The question is which thickness of a film with (111) faces gives Fe (bcc) a net spin moment per atom of 2.645 μB, to within 0.010 μB. I answered it with LDA calculations in SIESTA. The crystal structures used here were relaxed with PBE first. Runs are only available at 4.9, 6.5, 8.2 and 9.8 Å.

Starting at 6.5 Å: 2.536 μB. That is too low, and one run doesn't tell which way to go, so I tried 9.8 Å: 2.380 μB. The step went the wrong way. At 4.9 Å, on the other side, I get 2.649 μB. That is close enough, so the search stops after three runs.

The table lists every run from above in the order it was made.

| thickness (Å) | net moment per atom (μB) |
|---|---|
| 6.5 | 2.536 |
| 9.8 | 2.380 |
| 4.9 | 2.649 |